To find which of 12 crystals of space group Fmmm that contain silicon reaches a lattice parameter a of 4.577 Å within 0.020 Å, calculations with r2SCAN in the unnamed code are made candidate by candidate.

Listed below is the mean atomic mass of every candidate, which is known in advance.

```
candidate  mean atomic mass (u)
NbMoSi                    72.31
ZrTaSi                   100.09
ZrMoSi                    71.75
TiMoSi                    57.30
NbW2Si6                   69.90
VW2Si6                    65.24
TaW2Si6                   79.68
W2MoSi6                   70.24
HfTaSi                   129.17
HfMoSi                   100.84
TaNbSi                   100.65
TaMoSi                   101.66
```

Among crystals of space group Fmmm that contain silicon, a higher mean atomic mass has mostly gone with a larger lattice parameter a in earlier results, and this guides the search.

1. For VW2Si6, the first candidate, the result is 4.504 Å.
2. Too low a result calls for a higher mean atomic mass, and ZrMoSi, with 71.75 u, gives 5.154 Å.
3. Linear estimation from the last two results suggests a mean atomic mass of about 65.97 u. Nearest among those left is NbW2Si6, with 69.90 u, which gives 4.569 Å.

Since this is within the tolerance of the target value, this crystal is the one that was looked for, found after three runs.